Question: which share of La replaced by Ce gives LaIr3 (R-3m) a lattice parameter a of 5.3893 Å, to within 0.0050 Å? Runs with VASP at the r2SCAN level settle it. The calculations are limited to 0, 33.3, 66.7 and 100 %.

At 33.3 %, the starting value is 5.3594 Å.
The value is too low. With only one point, the direction is unclear, so we try 100 %, which gives 5.2956 Å.
A linear estimate from the last two runs puts the target at about 2 %, so we run the closest setting, 0 %, and get 5.3916 Å.
This lies close enough to the target of 5.3893 Å, and the search is complete after three runs.